We searched 11 crystals of space group Pmm2 that contain phosphorus for one with a density of 5.0 g/cm³, within 0.1 g/cm³, computing the density of each candidate in turn with PET-MAD-S 1.6 in UPET. Below, each candidate is shown with its known mean atomic mass.

| candidate | mean atomic mass (u) |
|---|---|
| In4AsP3 | 78.4 |
| Al4Sb3P | 63.0 |
| Ba2Li2AsP | 65.7 |
| In4SbAsP2 | 89.7 |
| Ca3SbP | 54.6 |
| Ca2Li2AsP | 33.3 |
| GaInSbP | 84.3 |
| Al3InSb2P2 | 62.7 |
| GaSbAsP | 74.3 |
| Sr2Li2AsP | 49.2 |
| In3AsP2 | 80.2 |

The choice is guided by earlier results for crystals of space group Pmm2 that contain phosphorus, in which a higher mean atomic mass mostly came with a higher density.

1. For In4SbAsP2, the first candidate, the density is 5.2 g/cm³.
2. The value is above the target, and the next candidate therefore has a lower mean atomic mass. For GaInSbP, with 84.3 u, the result is 5.2 g/cm³.
3. The result exceeds the target, so the next choice was In3AsP2, with its lower mean atomic mass of 80.2 u. It gives 5.0 g/cm³.

The result falls within the tolerance, so this is the crystal the search was looking for.